We ask at which pressure the band gap of Sc2Sb2Te3Se3 (Pm) reaches 0.34 eV, within 0.01 eV, and answer with LAK calculations in VASP 6.6.1. We take the crystal structures as relaxed with r2SCAN+D3(BJ) and do not relax them again. Runs are available at 0, 1, 2 and 4 GPa and at no other setting.

We start at 0 GPa and obtain 0.49 eV.

The opening run at the edge of the range returns a value above the target. That leaves settings on one side only, and 2 GPa comes next, with a result of 0.41 eV.

A straight line through the last two runs reaches the target at about 3.7 GPa. The nearest available setting, 4 GPa, gives 0.34 eV.

The result lies within the tolerance, which ends the search after three runs.